We want to know at which biaxial strain in its plane the mean nearest-neighbour distance of ReWSe3S (single layer) comes to 2.4502 Å, give or take 0.0006 Å. The calculations were done with PBEsol in VASP 6.6.1. I should say that runs are possible at -1.5, 0, +1.5 and +3 % and at nothing in between.

The first setting tried was 0 %, and it gave 2.4427 Å. Up to now the value is too low. It is known that stretching a crystal usually moves its atoms apart. Following that, the search moves on to +3 %, where the result is 2.4502 Å. That meets the target within the tolerance, so there was no need to go further. In all, the search used two runs.